Exercise: which of 9 sheets that contain iodine has an electron affinity of 3.68 eV, within 0.06 eV? The electron affinity is calculated with HSE06@PBE in GPAW, one candidate at a time. Before these calculations, the crystal structures were relaxed with r2SCAN+D3(BJ). Start from band gap, known for each candidate from earlier calculations.

| candidate | form | band gap (eV) |
|---|---|---|
| MgZnI4 | 2 layers | 2.907 |
| PbI2 | 4 layers | 2.949 |
| SnPbI6 | 2 layers | 1.454 |
| BiI3 | 2 layers | 3.183 |
| CdI2 | single layer | 3.326 |
| Cd2I3Cl | 2 layers | 2.961 |
| Mg3ICl5 | single layer | 6.149 |
| Mg4I5Br3 | 2 layers | 4.685 |
| MgI2 | 3 layers | 4.560 |

Use the trend found earlier for sheets that contain iodine: a larger band gap mostly means a smaller electron affinity. Calculating MgI2 first yields an electron affinity of 2.41 eV. The result is below the target, so we move to a smaller band gap and take PbI2, at 2.949 eV. Result: 3.68 eV. This is the one looked for. It agrees with 3.68 eV within the tolerance.